The goal was to find, among 15 crystals that contain germanium, a crystal with an effective electron mass of 0.284 mₑ, give or take 0.010 mₑ. Candidates were calculated one by one with r2SCAN in the unnamed code. The atomic positions and cells came from an earlier relaxation with PBEsol.

Earlier calculations had already given the band gap of each candidate, as listed below.

\begin{tabular}{lrr}
\hline
candidate & structure & band gap (eV) \\
\hline
Hf2GeN4 & Pm & 1.728 \\
Si2GeSn3N8 & Pm & 1.765 \\
MgCdGeSnO6 & R3 & 2.248 \\
HfGeO4 & C2/m & 4.132 \\
Ge3CO8 & C2 & 4.123 \\
SiGe2PbO8 & Cmm2 & 1.404 \\
LaYSiGeO7 & P1 & 5.022 \\
Si2Ge3SnN8 & C2 & 2.401 \\
GeSn2N4 & Pm & 0.891 \\
ZrTiGe2O6 & Pmm2 & 1.839 \\
Si8GeSn3 & P1 & 0.508 \\
ZrHfGe2O6 & Pmm2 & 1.648 \\
Hf2CoCuGe2 & R3m & 0.934 \\
LuScGe2O7 & C2 & 4.689 \\
GeSn5N8 & Pm & 0.669 \\
\hline
\end{tabular}

For crystals that contain germanium, earlier results suggested that a larger band gap usually meant a larger effective electron mass, so the search followed that lead.

1. The first candidate was Si8GeSn3, with an effective electron mass of 0.266 mₑ.
2. With the result too low, the next pick was GeSn5N8, whose band gap was larger at 0.669 eV. It gave 0.136 mₑ.
3. The result for GeSn5N8 moved away from the target, against the rule of thumb, so the band gap was not all that counted. The search went on. Since the value was below the target, MgCdGeSnO6 was tried next, with a larger band gap of 2.248 eV. The result was 0.257 mₑ.
4. Fitting a straight line to the two latest results gave a band gap of about 2.600 eV. The nearest remaining candidate, Si2Ge3SnN8 with 2.401 eV, yielded 0.281 mₑ.

With that result, the search had found its crystal after four runs.